## Search among crystals that contain nitrogen for a crystal with a set effective hole mass

Among 12 crystals that contain nitrogen, a crystal with an effective hole mass of 1.11 mₑ, within 0.05 mₑ, is sought. Candidates are calculated one after the other with r2SCAN in VASP. All calculations were performed on structures previously relaxed with PBEsol.

Below, the candidates are listed together with their minimum direct gap, known from earlier calculations.

```
candidate,minimum direct gap (eV)
La2AsN (P3m1),1.5
YInN2 (P-4m2),1.9
Cu2SeC2SN2 (Pm),2.3
YScAl2N4 (P4/mmm),0.9
Sc2GaBN4 (Pm),2.2
Ca2ZnN2 (I4/mmm),1.4
Sc5Al2InN8 (I-4m2),2.9
Lu2InN3 (I4/mmm),1.3
SiGe2CN4O2 (P1),4.5
AlGaIn4N6 (Cm),0.8
Ga3AlN4 (R3m),2.6
Sc6GaInN8 (C2/m),1.0
```

Earlier results for crystals that contain nitrogen show that those with a larger minimum direct gap mostly have a larger effective hole mass. This trend is used to guide the choice of candidates.

1. A first calculation was made for YInN2, giving 0.98 mₑ.
2. To bring the result up, a candidate with a larger minimum direct gap is needed. The next calculation is for Sc2GaBN4, with a minimum direct gap of 2.2 eV, and gives 1.10 mₑ.

The result matches the target, 1.11 mₑ, and this crystal is accepted. The search is completed after two runs.